One of 13 crystals of space group I4/mmm is to be identified whose transverse speed of sound comes to 4.19 km/s, within 0.10 km/s. The candidates are calculated in turn with MACE-MPA-0 in MACE 0.3.16. The following table lists the candidates together with the mean atomic mass of each, already known.

\begin{tabular}{lr}
\hline
candidate & mean atomic mass (u) \\
\hline
Y2Ga5In & 80.16 \\
Y2InPb5 & 166.08 \\
TaAl3 & 65.47 \\
KMn2As2 & 59.76 \\
Al2CoRu & 53.49 \\
CrSi2 & 36.06 \\
Ca2ZnCl2O2 & 35.49 \\
Ru2MoSi6 & 51.84 \\
In3Te2S & 105.29 \\
Y2Al5In & 53.44 \\
NbSi2 & 49.69 \\
Ba4ZrHfTi2O12 & 55.34 \\
Ba3In2O6 & 67.06 \\
\hline
\end{tabular}

The selection relies on a trend found earlier for crystals of space group I4/mmm: a higher mean atomic mass mostly accompanies a lower transverse speed of sound.

Starting with CrSi2, one obtains 5.35 km/s. Being above the target, the result points to a crystal with a higher mean atomic mass. For Ba3In2O6, with 67.06 u, the calculation gives 2.37 km/s. The last two results, connected by a straight line, point to a mean atomic mass of about 48.13 u. The next candidate is therefore NbSi2, whose mean atomic mass of 49.69 u is closest. Its result is 4.25 km/s. Since this crystal matches the target of 4.19 km/s, the search concludes with it.